Using GLLB-SC in GPAW, we will calculate the effective hole mass of 11 crystals of space group P3m1 that contain sulfur one by one until we find one at 0.345 mₑ, allowing a deviation of 0.010 mₑ. Before these calculations, the crystal structures had been relaxed with PBEsol.

Earlier calculations give the band gap of each candidate, listed in the table below.

| candidate | band gap (eV) |
|---|---|
| Zn6CdHgS8 | 1.9 |
| Mg3CdSeS3 | 4.0 |
| GePb2Te2S | 1.0 |
| Cd2HgS3 | 1.3 |
| Cd3HgSeS3 | 1.3 |
| Zn2BeS3 | 4.6 |
| Zn3BeS4 | 4.3 |
| MgZn3Se2S2 | 3.1 |
| Zn6SeS5 | 2.9 |
| Zn3Cd3SeS5 | 2.4 |
| Zn3Se2S | 2.5 |

Among crystals of space group P3m1 that contain sulfur, those with a larger band gap have mostly shown a larger effective hole mass in earlier results. That rule guides the choice here.

To start, we calculate Zn6SeS5 and obtain 0.463 mₑ. That is too high, so next is a crystal with a smaller band gap: Zn6CdHgS8, at 1.9 eV. It gives 0.601 mₑ. The result for Zn6CdHgS8 moved away from the target, against the rule of thumb. So band gap is not all that counts, and the search continues. Because the result is too high, we choose GePb2Te2S, whose band gap of 1.0 eV is smaller. Its result is 0.339 mₑ. This is the crystal we were looking for, so the search is finished.